The lattice parameter c of HfTiO4 (P-4m2) depends on the pressure. Runs with MACE-MPA-0 in MACE are used to find where it comes to 5.1675 Å, within 0.0100 Å. Runs can only be done at 0, 3, 6 and 12 GPa. Nothing in between is available.

The first run, at 0 GPa, gives 5.2256 Å.

So far the result is too high. It is known that pressure usually shortens the lattice parameters. This points to 6 GPa as the next setting, and it gives 5.1140 Å.

From a linear estimate through the last two points, the target lies near 3.1 GPa. The closest available setting, 3 GPa, yields 5.1641 Å.

That is close enough to the target of 5.1675 Å, so the search stops here after three runs.